Target: a formation energy of −0.5324 eV/atom for CaPb3 (Cu3Au type), within 0.0090 eV/atom. Parameter: share of Pb replaced by Sn. Method: revTPSS in VASP 6.6.1. Settings other than 0, 33.3, 66.7 and 100 % cannot be run.

At 33.3 %, the calculated value is −0.4047 eV/atom. The result exceeds the target. A second run at 0 %, needed to establish the direction, yields −0.3558 eV/atom. Since the step increased the deviation, the setting is moved to the other side, to 66.7 %, giving −0.4607 eV/atom. The result moved toward the target without reaching it, so the setting is taken further to 100 %, giving −0.5265 eV/atom. The deviation from the target is within the tolerance, which ends the search.